**Finding a crystal with a chosen band gap among crystals that contain arsenic**

Calculations with revPBE in Elk are used to find which of 14 crystals that contain arsenic reaches a band gap of 0.8 eV, within 0.1 eV. We go through the candidates one by one. Before these calculations, each structure had been relaxed with PBEsol. We start from what is known. The following table lists the mean atomic mass of each candidate.

```json
[
  {"candidate": "In2AsP", "structure": "P-4m2", "mean atomic mass (u)": 83.88},
  {"candidate": "Y4SbAsS3", "structure": "P-6m2", "mean atomic mass (u)": 72.05},
  {"candidate": "Al2SbAs", "structure": "P-4m2", "mean atomic mass (u)": 62.66},
  {"candidate": "AlGa2InAs4", "structure": "P-4m2", "mean atomic mass (u)": 72.62},
  {"candidate": "AlGa3Sb2As2", "structure": "P-4m2", "mean atomic mass (u)": 78.69},
  {"candidate": "AlAs", "structure": "wurtzite", "mean atomic mass (u)": 50.95},
  {"candidate": "InAs", "structure": "rock salt", "mean atomic mass (u)": 94.87},
  {"candidate": "Al4SbAs3", "structure": "Amm2", "mean atomic mass (u)": 56.81},
  {"candidate": "GaAs", "structure": "zinc blende", "mean atomic mass (u)": 72.32},
  {"candidate": "Ga2AsP", "structure": "P-4m2", "mean atomic mass (u)": 61.34},
  {"candidate": "BAs", "structure": "zinc blende", "mean atomic mass (u)": 42.87},
  {"candidate": "AlGa3As2P2", "structure": "P-4m2", "mean atomic mass (u)": 55.99},
  {"candidate": "Y4As2S3", "structure": "P-6m2", "mean atomic mass (u)": 66.85},
  {"candidate": "Al2AsP", "structure": "P-4m2", "mean atomic mass (u)": 39.96}
]
```

Among crystals that contain arsenic, a higher mean atomic mass has mostly gone with a smaller band gap in earlier results. This helps us decide which candidate to try.

1. We start the search with Y4As2S3 and obtain 0.0 eV.
2. That is too low, so next we pick a crystal with a lower mean atomic mass: BAs, at 42.87 u. It gives 1.2 eV.
3. Drawing a straight line through the last two results, we expect the target near a mean atomic mass of 50.86 u. The closest remaining candidate is AlAs at 50.95 u, and it gives 1.8 eV.
4. The rule of thumb fails for AlAs. Its result lies further from the target, so the mean atomic mass does not tell the whole story. We go on. We are above the target, so the next crystal should have a higher mean atomic mass. Al2SbAs fits, with 62.66 u, and gives 0.8 eV.

This crystal meets the target of 0.8 eV. The search took four runs.